At which pressure does the change in volume per atom of HfN (rock salt) come to −2.6 %, within 0.1 %? We answer this with calculations using PBEsol in VASP. The settings available for the runs were 2, 4, 6 and 8 GPa, and no others.

Starting with 2 GPa, we get −0.7 %. With the first run at an extreme setting and its value too high, every remaining setting lies on one side of it. Of these, we take 4 GPa next, and it gives −1.3 %. Drawing a straight line through the last two results, we expect the target at about 8.3 GPa. The nearest setting we can use is 8 GPa. It gives −2.6 %. That is close enough to the target of −2.6 %, and the search stops after three runs.